# Search among crystals that contain calcium for a target static permittivity

A search was made among 9 crystals that contain calcium for a static permittivity of 18.56, within 0.40, with each candidate calculated in turn using PBE in the unnamed code. Earlier calculations had already provided the band gap for each candidate, as shown below.

| candidate | band gap (eV) |
|---|---|
| CaMg2N2 (P-3m1) | 2.02 |
| CaCdF4 (P4/mmm) | 4.09 |
| CaClF (P4/nmm) | 5.66 |
| Ca3CdF8 (Pm-3m) | 4.96 |
| CaO (rock salt) | 3.66 |
| CaCd3F8 (Pm-3m) | 3.48 |
| CaH2 (Pnma) | 3.01 |
| Ba2CaTeO6 (I4/m) | 3.10 |
| CaSe (rock salt) | 2.08 |

Earlier results for crystals that contain calcium showed that those with a larger band gap mostly had a lower static permittivity, and this guided the choice of candidates. Starting with CaCd3F8, the calculation gave 9.62. Being too low, the result led to the choice of CaMg2N2, a crystal with a smaller band gap of 2.02 eV, which yielded 18.63. This crystal satisfied the requirement of 18.56, and the search closed after two runs.